For TiIr3 (Cu3Au type), the pressure is to be found at which the Fermi velocity equals 4.86 ×10⁵ m/s within 0.01 ×10⁵ m/s. Runs are made with AM05 in Elk. Prior to these calculations, all structures were relaxed using r2SCAN. No settings other than 0, 2, 4, 6 and 8 GPa are available for runs.

A first calculation is made at 0 GPa, with the result 4.78 ×10⁵ m/s. The first run was made at an extreme of the available settings, and the value obtained was too low. Only the settings on one side therefore remain, and 2 GPa is taken next. It gives 4.82 ×10⁵ m/s. The last two runs, joined by a straight line, put the target at roughly 4.0 GPa. The run is made at 4 GPa, the nearest available setting, and gives 4.86 ×10⁵ m/s. With this result inside the tolerance, the search is complete after three runs.